# Finding the biaxial strain in the (001) plane that gives Sc2Nb2CuAu (Cm) the density I want

To find the biaxial strain in the (001) plane at which Sc2Nb2CuAu (Cm) has a density of 8.28 g/cm³ (within 0.01 g/cm³), I ran a series of PBEsol calculations with VASP 6.6.1. The calculations can only be done at -1.5, -0.75, 0, +0.75 and +1.5 %, not at values in between.

Starting at 0 %, the calculation yields 8.37 g/cm³.

Because stretching a crystal usually lowers its density, a result that is too high points toward +0.75 %. Running that setting gives 8.33 g/cm³.

A linear estimate from the last two results points to roughly +1.69 %. Running at +1.5 %, the nearest setting to that, gives 8.28 g/cm³.

This is close enough to the target of 8.28 g/cm³, and the search ends after three runs.